The question is which of 12 sheets that contain hafnium has an ionisation energy of 5.419 eV, to within 0.050 eV. The ionisation energy is calculated for one candidate at a time with VASP at the PBE+D3(BJ) level.

Previous calculations provide the band gap for all of the candidates. These values are given below.

| candidate | form | band gap (eV) |
|---|---|---|
| HfSeS | turned 180°, S over S | 0.6 |
| HfIN | single layer | 1.0 |
| ZrHf3N4Cl4 | 2 layers | 2.1 |
| ZrHfSe3S | 2 layers | 0.4 |
| HfO2 | 3 layers | 4.7 |
| HfS3 | single layer | 1.1 |
| Hf3TiS8 | 3 layers | 0.6 |
| ZrHf2Se6 | 4 layers | 0.3 |
| ZrHfTiSe6 | single layer | 0.0 |
| ZrHf3S8 | 2 layers | 1.1 |
| Hf2SnSe3S3 | 2 layers | 0.3 |
| ZrHf2Se3S3 | 3 layers | 0.5 |

In earlier results for sheets that contain hafnium, the band gaps and ionisation energies have mostly risen together, a larger band gap usually meaning a higher ionisation energy. The selection follows this pattern.

For ZrHf3N4Cl4, the first crystal calculated, the ionisation energy is 6.562 eV.

This is too high, so a crystal with a smaller band gap is taken next: ZrHfTiSe6, whose band gap is 0.0 eV. It gives 5.262 eV.

To raise the result, a candidate with a larger band gap is needed, and ZrHf2Se6 (0.3 eV) is calculated next, giving 5.451 eV.

The target of 5.419 eV is matched to within the tolerance, and the search among the crystals stops here.